For ZnCd4S5 (Cm), the task is to find the share of S replaced by Se at which the lattice parameter b equals 4.1736 Å to within 0.0090 Å. The runs below are PBEsol calculations done in GPAW. Calculations are available at 0, 20, 60, 80 and 100 % and at no other settings.

As a starting point, we take 60 %. The result is 4.1325 Å.

This is too low, and a single run does not show which way to go. So a second run is made at 80 %. It gives 4.1704 Å. This meets the tolerance, and the search finishes.